Search over share of Ca replaced by Ba for the volume per atom of CaClF (P4/nmm)

Which share of Ca replaced by Ba brings the volume per atom of CaClF (P4/nmm) to 23.5 Å³, within 0.2 Å³? PBE calculations in GPAW 26.7.0 are made at several settings to find out. The available settings are limited to 0, 25, 50, 75 and 100 %.

The first run, at 100 %, gives 24.2 Å³. With the extreme setting, the first result was too high. The search therefore continued on the one remaining side with 50 %, which gave 21.6 Å³.

A linear estimate from the last two results puts the target near 87 %. The closest setting is 75 %, which gives 23.0 Å³. Settings 75 % and 100 % are next to each other and their results enclose the target of 23.5 Å³. Neither is close enough. The closer of the two is 75 %, at 23.0 Å³. On a straight line between them, the target lies near 85 %.

The following table gives every run described above, in order of execution.

| share replaced (%) | volume per atom (Å³) |
|---|---|
| 100 | 24.2 |
| 50 | 21.6 |
| 75 | 23.0 |